At which pressure does the lattice parameter c of Ba2Ag2SeC (P-6m2) come to 8.807 Å, within 0.008 Å? Calculations with PBEsol in GPAW 26.7.0 are used to answer this. Calculations are available only at the following settings: 0, 0.5, 1 and 1.5 GPa.

The first run, at 0 GPa, gives 8.863 Å.

As the result to date is too high, and because pressure usually shortens the lattice parameters, the search moves to 0.5 GPa. This gives 8.810 Å.

This value is acceptable, being within the tolerance, and the search concludes with two runs in all.